### Candidates among crystals of three elements for a specified transverse speed of sound

The aim is to find, among 11 crystals of three elements, a crystal with a transverse speed of sound of 1.7 km/s, to within 0.1 km/s. Each candidate is calculated in turn with LDA in SIESTA 5.4.2. The table shows the mean atomic mass, which is known for all candidates.

```
candidate                  mean atomic mass (u)
HfTiB2 (P2_1/m)                           61.99
KZnF3 (cubic perovskite)                  32.29
MgGeN2 (P3m1)                             31.24
CsNa2Bi (Heusler)                         96.97
LiAlGe (half-Heusler)                     35.52
SrTiO3 (cubic perovskite)                 36.70
In2AsP (R3m)                              83.88
ZrPbN2 (R-3m)                             81.61
HfAlCu2 (Heusler)                         83.14
RbAgF3 (cubic perovskite)                 50.07
ReW2O9 (Cmmm)                             58.16
```

I rely on a trend from earlier results for crystals of three elements: those whose mean atomic mass is higher mostly have a transverse speed of sound that is lower.

My first run is for HfAlCu2. The transverse speed of sound is 2.5 km/s. Too high. I pick CsNa2Bi, with a higher mean atomic mass of 96.97 u, and get 1.5 km/s. The result is below the target. Next is In2AsP, whose mean atomic mass is lower at 83.88 u. It gives 2.4 km/s. Outcome: no match. By my results and the rule guiding the search, the wanted mean atomic mass lies between 83.88 u and 96.97 u. None of the candidates I have not yet tried falls inside those bounds. The closest was CsNa2Bi, at 1.5 km/s.